# Which of the crystals of space group P-4m2 has the required minimum direct gap

Using LAK in VASP, we calculate the minimum direct gap of 11 crystals of space group P-4m2 one by one until we find a value within 0.100 eV of 2.896 eV. The structures used here were first relaxed with PBEsol. The tabulated values were then calculated on those fixed structures. The candidates and their known mean atomic mass are listed below.

| candidate | mean atomic mass (u) |
|---|---|
| ZnCdO2 | 52.45 |
| HgCdSe2 | 117.74 |
| ZrHf3O8 | 62.89 |
| ZrHfGe2O8 | 45.25 |
| AlInAs2 | 72.91 |
| Zr3TiO8 | 37.46 |
| ZrHf3S8 | 73.60 |
| AlBAs2 | 46.91 |
| MgZnTe2 | 86.22 |
| ZrHf3Se8 | 104.87 |
| NbAlO4 | 30.65 |

Among crystals of space group P-4m2, a higher mean atomic mass has mostly gone with a smaller minimum direct gap in earlier results, and this guides which candidate to try next.

The first candidate is AlBAs2, and its minimum direct gap comes out at 1.059 eV.

Too low. We move to a crystal with a lower mean atomic mass, namely Zr3TiO8 (37.46 u), which gives 2.886 eV.

This crystal meets the target of 2.896 eV within the tolerance, so it is the one we were looking for, found after two runs.